This search asks at which biaxial strain in the (100) plane Bi2TeO6 (Cmce) reaches a minimum direct gap of 2.900 eV, within 0.006 eV. VASP 6.6.1 with HSE06 supplies the values. r2SCAN provides the relaxed crystal structures that these calculations start from. The available runs use -3, -2, -1 and 0 %, and nothing lies in between.

Starting at 0 %, we find 2.815 eV. The search starts at the end of the available range, but the value there is too low. As a result, every remaining candidate lies on one side, and -2 % comes next. It yields 2.897 eV. That is close enough to the target of 2.900 eV, and the search ends here.